The question is which of 9 crystals of space group P-3m1 has a transverse speed of sound of 2.72 km/s, within 0.04 km/s. The transverse speed of sound is calculated with PET-MAD-S 1.6 in UPET 0.3.1, one candidate at a time.

For each candidate, the mean nearest-neighbour distance was calculated earlier. The table below collects these values.

```
candidate  mean nearest-neighbour distance (Å)
ScAl2Ru3                                  2.62
Ge3SeS2                                   2.74
Ge2PbSe3                                  2.88
Ge2PbTe3                                  3.05
Mg6Te5Se                                  2.93
Ge2PbS3                                   2.77
KAgI2                                     3.20
BaCd2Sb2                                  3.02
NbAl5                                     2.81
```

Among crystals of space group P-3m1, a larger mean nearest-neighbour distance mostly goes with a lower transverse speed of sound. Earlier results show this. The search uses it as a guide.

The first calculation is for BaCd2Sb2. The result is 1.78 km/s.

Since the value is too low, Ge3SeS2 follows. Its mean nearest-neighbour distance of 2.74 Å is smaller. The calculation gives 2.74 km/s.

Its value meets the target of 2.72 km/s within the tolerance. The search stops with this crystal.